The question in this part is which of 14 crystals that contain bismuth has a minimum direct gap of 0.47 eV, within 0.10 eV, where the minimum direct gap is calculated for one candidate at a time with G0W0@PBE in VASP. Before these calculations, the structures of the crystals had been relaxed with a different method, PBE+D3(BJ).

Each candidate is listed below together with its mean atomic mass, which was known in advance.

```
candidate,structure,mean atomic mass (u)
BiSbSe2I2,P2_1/m,123.7
BiTeCl,P6_3mc,124.0
BiSbSe2Br2,P2_1/m,108.1
BiBrO,P4/nmm,101.6
BiAsTeSe2,R3m,113.9
ScBiTe2Se,R3m,117.6
BiSb3Te2Se4,Pm,114.5
ScBiTe2S,R3m,108.2
Bi2Se3,R-3m,131.0
BiIO,P4/nmm,117.3
BiSbI3Cl3,P3,102.2
BiSCl,Pnma,92.2
InBiTeSe2,R3m,121.9
BiSbS2I2,Pmn2_1,108.1
```

The choice of candidates was guided by earlier results for crystals that contain bismuth, which show that those with a higher mean atomic mass mostly have a smaller minimum direct gap.

I started with BiAsTeSe2, and its minimum direct gap comes out as 0.65 eV. The value is above the target, so the search moves to a candidate with a higher mean atomic mass. This is BiSb3Te2Se4, whose mean atomic mass is 114.5 u, and it gives 0.42 eV. Since this result lies within the tolerance, this crystal is the one being looked for, and the search was complete after two runs.